## Search among crystals of two elements for a target density

Among 9 crystals of two elements, one with a density of 6.084 g/cm³, within 0.200 g/cm³, was sought. Each candidate was calculated in turn with BLYP+D3(BJ) in VASP. Known values of mean atomic mass for the candidates are listed below.

| candidate | structure | mean atomic mass (u) |
|---|---|---|
| ScAl3 | Cu3Au type | 31 |
| MgSi | P4/mmm | 26 |
| MoS2 | P-3m1 | 53 |
| MgSe | rock salt | 52 |
| MnAs | NiAs type | 65 |
| VO2 | rutile | 28 |
| TiB2 | P6/mmm | 23 |
| CaO | rock salt | 28 |
| ZnPt3 | Cu3Au type | 163 |

Among crystals of two elements, a higher mean atomic mass mostly went with a higher density in earlier results, and the search made use of this. The first candidate was MgSe, with a density of 4.391 g/cm³. This was too low, so a crystal with a higher mean atomic mass came next: MnAs, with a mean atomic mass of 65 u. It gave 7.029 g/cm³. The straight line through the two latest results met the target at a mean atomic mass of about 60 u, and MoS2, at 53 u, was the nearest candidate left. It gave 5.218 g/cm³. No crystal was found. Over three runs, the computed values, together with the search rule, narrowed the expected mean atomic mass to the range from 53 u to 65 u. No untried candidate lay in this range. The closest computed value was 5.218 g/cm³, for MoS2.